# Search among crystals of two elements for a given density of states near the Fermi level

Among 9 crystals of two elements, one with a density of states near the Fermi level of 0.81 states/eV per atom (within 0.02 states/eV per atom) is sought. Candidates are calculated one after the other with PBEsol+SOC in the unnamed plane-wave code.

For each candidate, volume per atom is already known from earlier calculations and is listed here:

| candidate | structure | volume per atom (Å³) |
|---|---|---|
| GaGe | I-4m2 | 18.139 |
| GeSn | I-4m2 | 22.597 |
| ThSn | CsCl type | 27.924 |
| InGe | I-4m2 | 22.084 |
| ZnTe | rock salt | 22.704 |
| ThAs | CsCl type | 23.359 |
| ThSb | CsCl type | 27.582 |
| TlP | CsCl type | 21.130 |
| TaAl3 | I4/mmm | 15.570 |

For crystals of two elements, earlier results show that a larger volume per atom mostly goes with a higher density of states near the Fermi level. This was used to guide the choice.

1. The search begins with ZnTe. Its density of states near the Fermi level comes out as 0.52 states/eV per atom.
2. As the result is below the target, ThSb was chosen next for its larger volume per atom (27.582 Å³). This gives 1.00 states/eV per atom.
3. The value is too high. A candidate with a smaller volume per atom, ThAs at 23.359 Å³, was calculated next and yields 0.82 states/eV per atom.

This crystal meets the tolerance and is the one that was looked for.